Choosing the pressure for a set lattice parameter a in ScAl3 (Cu3Au type)

At which pressure does the lattice parameter a of ScAl3 (Cu3Au type) reach 3.8652 Å, within 0.0100 Å? Calculations with PBEsol in SIESTA 5.4.2 answer this. Results can be obtained at 0, 5, 10, 15 and 20 GPa only.

The first run, at 0 GPa, gives 4.0761 Å.

So far the value is too high. It is known that pressure usually shortens the lattice parameters. This points to 5 GPa as the next setting. The result is 4.0068 Å.

Joined by a straight line, the last two runs reach the target at about 15.2 GPa. So the next run is at 15 GPa, the nearest setting available. It gives 3.9013 Å.

By a straight line through the last two results, the target lies at about 18.4 GPa. The nearest setting available is 20 GPa. There the result is 3.8601 Å.

With 3.8601 Å at 20 GPa, the target of 3.8652 Å is met.